This section records a search among 11 crystals that contain ruthenium for one with a density of 10.01 g/cm³, within 0.10 g/cm³. Each candidate was calculated in turn with PBE in SIESTA 5.4.2.

Below, each candidate is listed with its known mean atomic mass.

```
candidate,structure,mean atomic mass (u)
Ti2RuMo,P4/mmm,73
TiRu,CsCl type,74
Nb2RuWO8,Cmm2,50
Al3Ru2,I4/mmm,57
Cu2Ru,I4/mmm,76
Al2RhRu,P4/mmm,64
Ti2CuRu,P4/mmm,65
PtRhRu2,P3m1,125
Co2Cu2Ru,I4/mmm,69
RuWO5,Pmma,52
Co3RuSi8,Cmmm,42
```

Among crystals that contain ruthenium, earlier results show that those with a higher mean atomic mass mostly have a higher density. I used this to guide the choice. For the first candidate, Ti2RuMo, the density is 7.94 g/cm³. Too low, so I looked for a higher mean atomic mass and took Cu2Ru (76 u). The result is 9.94 g/cm³. This is the crystal sought, with a value that matches 10.01 g/cm³ within the tolerance.